The task is to find the biaxial strain in the (001) plane that brings the strain normal to the plane of La3AlC (Pm-3m) to 1.11 % within 0.10 %. I use PET-MAD-S 1.6 in UPET 0.3.1 for each run. I can only carry out calculations at -3, -1.5, +1.5 and +3 % and at no other setting.

Starting at -1.5 %, I get 0.74 %.

With the value too low, I use the fact that a crystal that is stretched in a plane usually gets thinner across it and pick -3 % next. This gives 1.43 %.

The results for -3 % and -1.5 % lie on either side of the target of 1.11 %, and there is no setting between them. Neither is within the tolerance. The closer one is -3 %, with 1.43 %. By linear interpolation the target corresponds to about -2.3 %.